We determine, with PET-MAD-S 1.6 in UPET 0.3.1, the biaxial strain in the (001) plane at which Ni3PtSi4 (Pmc2_1) attains a density of 8.093 g/cm³ to within 0.020 g/cm³. Calculations are available only at -3, -1.5, 0, +1.5 and +3 %.

A first calculation at 0 % yields 7.869 g/cm³. The current value is too low, and stretching a crystal usually lowers its density. The search therefore moves to -1.5 %, with 7.983 g/cm³. Linear estimation puts the target at about -2.9 %. The nearest setting available is -3 %, giving 8.092 g/cm³. This is within tolerance, and the search ends.

The table below lists every run in chronological order.

```
strain (%)	density (g/cm³)
0	7.869
-1.5	7.983
-3	8.092
```